Finding the biaxial strain in the (0001) plane that gives GeSn3Se6S2 (P-3m1) the wanted volume per atom

The question was at which biaxial strain in the (0001) plane the volume per atom of GeSn3Se6S2 (P-3m1) reached 22.93 Å³, within 0.01 Å³. I answered it with calculations using LDA in CP2K 2026.2. Only the settings -1.6, -0.8, 0, +0.8 and +1.6 % were available for runs, so I could not check anything in between.

The starting point was 0 %, and the run there gave 23.03 Å³.

Since stretching a crystal usually gives it more volume and the current value was too high, the next run went to -0.8 %. That run gave 22.93 Å³. The result was within the tolerance, which ended the search after two runs.